## Finding a wanted band gap among crystals of space group R3

This search asks which of 10 crystals of space group R3 has a band gap of 3.77 eV to within 0.06 eV. Candidates are calculated one by one with LDA, using GPAW 26.7.0. Before these calculations, all structures had been relaxed with PBE. Below, each candidate is shown with its mean atomic mass, which is known beforehand.

```
candidate   mean atomic mass (u)
LaScAlBiO6                    52
Li2MoSnO6                     32
ZnCdGe2O6                     42
Al2GaInO6                     33
Sc2AlInO6                     33
ScAlGa2O6                     31
HfZn2SnO6                     52
Mg2TiSiO6                     22
KLiTa2O6                      50
BaTiAlBO6                     32
```

Among crystals of space group R3, a higher mean atomic mass has in earlier results mostly gone with a smaller band gap, and we use this to pick the next candidate.

1. We start with Al2GaInO6, which gives 2.80 eV.
2. The result is below the target. Next is ScAlGa2O6, with a lower mean atomic mass of 31 u, which gives 3.76 eV.

This is the crystal we were after, which ends the search after two runs.